This entry searches 11 films that contain antimony for one whose ionisation energy is 5.225 eV to within 0.020 eV. Candidates are calculated one after another with HSE06, using VASP 6.6.1. Structural relaxation was done separately, with r2SCAN, prior to the calculations reported here.

Earlier calculations have already provided the band gap of every candidate, summarised in the table that follows.

```
candidate          crystal structure    film  band gap (eV)
In3SbAs2(100)                  I-4m2   6.6 Å          0.813
GaIn2Sb2As(11-20)               P3m1   4.4 Å          1.826
In2SbAs(110)                   I-42d  13.4 Å          1.088
GaIn3Sb2As2(010)                  Cm   6.6 Å          0.839
AlSb(110)                zinc blende  10.9 Å          1.164
AgSbSe(010)                     Pnma   4.3 Å          0.808
AlIn2SbP2(010)                  Imm2   8.6 Å          1.249
CaSb2O6(11-20)                 P-31m   5.3 Å          3.966
In3Sb2As(010)                   Imm2  13.5 Å          0.910
YPtSb(110)              half-Heusler   4.6 Å          0.526
Al3Sb2As(010)                   Imm2  12.7 Å          1.339
```

Earlier results for films that contain antimony point to a tendency for the ionisation energy to be higher when the band gap is larger, and the search makes use of this. The crystal In3Sb2As(010) comes first, and its ionisation energy turns out to be 4.952 eV. To bring the result up, a crystal with a larger band gap is needed, and AlSb(110), with a band gap of 1.164 eV, gives 5.289 eV. Following a straight line through the last two results, the target should lie at a band gap of about 1.116 eV. The nearest candidate still available is In2SbAs(110), with 1.088 eV, and it gives 5.034 eV. The search ends here without a match. Taken together, the results so far and the rule that guided the search place the band gap of the wanted crystal between 1.088 eV and 1.164 eV, yet none of the untried candidates falls in that range. The closest value found was that of AlSb(110), at 5.289 eV.